This entry tracks a search over pressure for Cs2AgBiCl6 (Fm-3m). The target is a density of 4.60 g/cm³ within 0.02 g/cm³, and each run uses PBEsol in VASP. We can run at 0, 1, 2 and 4 GPa, with nothing in between.

Starting point 1 GPa yields 4.48 g/cm³.

Result too low at this point. It is known that pressure raises the density. Following that, 2 GPa was tried and gave 4.59 g/cm³.

That is within tolerance, so the search stops here.